For Hf2TiMoN4 (P4mm), the pressure is sought at which the lattice parameter a comes to 3.105 Å within 0.001 Å. The runs use r2SCAN in VASP. Calculations are available only at the following settings: 0, 3, 6 and 9 GPa.

The search begins at 0 GPa, with a result of 3.125 Å. The value so far is too high. Since pressure usually shortens the lattice parameters, the next run uses 6 GPa, which gives 3.105 Å. With this value inside the tolerance, the search is complete after two runs.